## Tuning the volume per atom of Sr2Cu2SiGe (Pmm2) by biaxial strain in the (001) plane

The target is a volume per atom of 22.57 Å³ for Sr2Cu2SiGe (Pmm2), with a tolerance of 0.05 Å³. The setting varied is biaxial strain in the (001) plane, and each point is calculated with PBEsol in GPAW 26.7.0. Calculations are available only at -2, -1, 0, +1 and +2 %.

Starting from −1 % gives 22.24 Å³. The current value is too low. It is known that stretching a crystal usually gives it more volume. Accordingly, 0 % comes next and yields 22.47 Å³. The last step did not go far enough. Continuing in the same direction to +2 % yields 22.95 Å³. With the target bracketed by the runs at 0 % and +2 %, the run at +1 % gives 22.70 Å³. No available setting reaches the target of 22.57 Å³ within the tolerance. The target lies between the results at the neighbouring settings 0 % and +1 %, but neither is close enough. The closest is 0 %, with 22.47 Å³. A straight line between the two results reaches 22.57 Å³ at about +0.4 %.